Screening of crystals of space group Pm for a given Young's modulus

Task: find which of 15 crystals of space group Pm has a Young's modulus of 185 GPa, within 8 GPa. The Young's modulus is calculated for one candidate at a time with PET-OMat-S in UPET. Starting point: volume per atom per candidate, from earlier calculations.

| candidate | volume per atom (Å³) |
|---|---|
| ZnHg5Se5S | 28.829 |
| Ni5Pt2IrSi8 | 13.273 |
| In3Ni3Sn2 | 19.461 |
| AlInAsP | 24.816 |
| CoNi4Pt3Si8 | 13.360 |
| Pt3RuSi3Ge | 15.283 |
| CsBaSb4 | 41.434 |
| CoNi2PdB4 | 8.629 |
| Ni2PdSi4Ge | 15.006 |
| Ca3AgAu2Sb2P | 23.347 |
| Ti5Nb2NiSi8 | 14.934 |
| AlInB2N4 | 10.472 |
| Ti3MoSi4 | 14.655 |
| VCoPt2Si4 | 14.184 |
| MnFe2CoB4 | 8.022 |

Earlier results for crystals of space group Pm show that those with a larger volume per atom mostly have a lower Young's modulus. This guides the choice of candidates.

First candidate: In3Ni3Sn2. Calculated Young's modulus: 53 GPa. Since the result is below target, MnFe2CoB4 is chosen for its smaller volume per atom of 8.022 Å³. It gives 375 GPa. Linear estimate from the last two points: volume per atom about 14.772 Å³. The closest remaining candidate is Ti3MoSi4, at 14.655 Å³, which yields 234 GPa. A straight line through the last two results puts the target at a volume per atom of about 16.960 Å³. Of the remaining candidates, Pt3RuSi3Ge (15.283 Å³) is nearest. It gives 188 GPa. This crystal meets the target, and no further candidates need to be checked.